The minimum direct gap of crystals of space group Imm2 and the search for a match

Which of 14 crystals of space group Imm2 comes to a minimum direct gap of 3.75 eV, within 0.10 eV, is found by calculating the candidates one after another with PBEsol in SIESTA. Earlier calculations already provide the formation energy of each candidate, as listed below.

```
candidate    formation energy (eV/atom)
CdWPb2O6                        −1.6552
Be2HgTe2Se                      −0.2291
Zn2CdWO6                        −1.5087
NbAlO4                          −2.8041
LuGaO3                          −2.7214
Al3Ga2Sb4As                     −0.1678
LaLuAl2O6                       −3.4127
AlGaTlP3                        −0.2145
GaInCu2O4                       −1.2925
Hf2SiSnO8                       −2.8188
LuScAl2O6                       −3.4032
MgZn2O3                         −1.9331
Sc2GeTe3Se                      −0.9290
GaIn2AsP2                       −0.2483
```

Previous results for crystals of space group Imm2 point to a pattern. Those with a higher formation energy tend to have a smaller minimum direct gap, and this pattern steers the search. We start with LuGaO3. Its minimum direct gap is 3.08 eV. Too low, so we move to a lower formation energy. The choice is LuScAl2O6, whose formation energy is −3.4032 eV/atom, and its result is 3.78 eV. The target of 3.75 eV has now been reached closely enough, and this crystal ends the search after two runs.